Target density for CoSbS3 (P4mm): search over pressure

At which pressure does the density of CoSbS3 (P4mm) reach 5.21 g/cm³, within 0.02 g/cm³? Calculations with PET-MAD-S 1.6 in UPET answer this. Each run must use one of the following settings: 0, 2.5, 5 and 7.5 GPa.

Starting at 0 GPa, the result is 4.75 g/cm³. The current value is too low. Since pressure raises the density, the next run uses 2.5 GPa, which gives 4.92 g/cm³. From a straight line through the last two results, the target lies near 6.8 GPa. At 7.5 GPa, the closest available setting, the result is 5.22 g/cm³. This is within the tolerance, so the search ends.